Problem: find the strain along [0001] under uniaxial stress for which the calculated mean nearest-neighbour distance of Zn5Se2S3 (R3m) lies within 0.0006 Å of 2.3489 Å. Method: MACE-MPA-0+D3(BJ), in MACE 0.3.16. Only the following settings are available for runs: -2.25, -1.5, -0.75 and 0 %.

The first run, at 0 %, gives 2.3613 Å. Here stretching a crystal usually moves its atoms apart. With the value so far too high, that places the next run at −0.75 %, and the result there is 2.3567 Å. From a straight line through the last two points we estimate −2.02 %. The closest setting available is −2.25 %, giving 2.3485 Å. This result is close enough to the target of 2.3489 Å, and we stop here after three runs.